# How the in-plane stress of Si2GeSn3N8 (Pm) depends on biaxial strain in the (001) plane

The question is at which biaxial strain in the (001) plane the in-plane stress of Si2GeSn3N8 (Pm) reaches −4.858 GPa, within 0.500 GPa. I answered it with MACE-MPA-0 calculations in MACE 0.3.16. Any run would have to use one of -2.4, -1.2, +1.2 and +2.4 %.

Starting at −1.2 %, I got −2.332 GPa. The current value is too high. The relevant fact here is that more stretching needs more tensile stress. Following it, the next setting is −2.4 %. That run gives −4.872 GPa. This is close enough to −4.858 GPa. The search ends after two runs.